We search 12 crystals that contain lithium for an effective electron mass of 0.710 mₑ, within 0.020 mₑ, and calculate the effective electron mass for one candidate at a time with PBEsol in VASP 6.6.1. Earlier calculations give the band gap of each candidate, as listed below.

```json
[
  {"candidate": "SrLi4N2", "structure": "I4_1/amd", "band gap (eV)": 1.0},
  {"candidate": "LiGaF4", "structure": "P-43m", "band gap (eV)": 5.6},
  {"candidate": "Li2NbBiO6", "structure": "Fm-3m", "band gap (eV)": 1.0},
  {"candidate": "NaLiB2Cl8", "structure": "Amm2", "band gap (eV)": 5.4},
  {"candidate": "LiAl2AgTe4", "structure": "I-4", "band gap (eV)": 1.8},
  {"candidate": "Li4CuAgAu2O4", "structure": "Fmm2", "band gap (eV)": 1.3},
  {"candidate": "CsLiTa2O6", "structure": "R3m", "band gap (eV)": 2.7},
  {"candidate": "Li2TaVO6", "structure": "R-3", "band gap (eV)": 1.4},
  {"candidate": "LiP2HO6", "structure": "R32", "band gap (eV)": 3.3},
  {"candidate": "Li4TaAlO6", "structure": "Amm2", "band gap (eV)": 3.1},
  {"candidate": "BaLi2MgAsPO8", "structure": "P3", "band gap (eV)": 4.3},
  {"candidate": "Li2PbO3", "structure": "Cmc2_1", "band gap (eV)": 1.1}
]
```

To choose the next candidate, I rely on earlier results for crystals that contain lithium: those with a larger band gap mostly have a larger effective electron mass.

For the first candidate, LiAl2AgTe4, we obtain 0.166 mₑ. With the result below the target, we turn to a larger band gap. The candidate NaLiB2Cl8 has a band gap of 5.4 eV and gives 0.483 mₑ. Since the last value is too low, the next candidate is LiGaF4, with a larger band gap of 5.6 eV. We obtain 0.716 mₑ. The result falls within the tolerance, so this is the crystal the search is after.